We search 8 crystals that contain silicon for a band gap of 7.143 eV, within 0.200 eV, using HSE03 calculations in VASP, one candidate after another. The crystal structures were relaxed beforehand with PBE, a different method from the one used for these values.

Below, the known mean atomic mass of each candidate is listed:

```
candidate,mean atomic mass (u)
MgSiP2 (Pna2_1),29
TiSiO4 (C2),23
Si5Ge7 (P3m1),54
Ag4SiCO6 (C2),47
SiO2 (Pna2_1),20
TiSi3O8 (C2),22
SiC (P-6m2),20
Si3Sn (P-3m1),51
```

The choice is guided by earlier results for crystals that contain silicon, where a smaller band gap is mostly found together with a higher mean atomic mass.

The first candidate is MgSiP2, with a band gap of 2.377 eV. That is too low, so the next candidate should have a lower mean atomic mass: SiO2, with 20 u. It gives 7.128 eV. Here the search ends, since this is the crystal we wanted.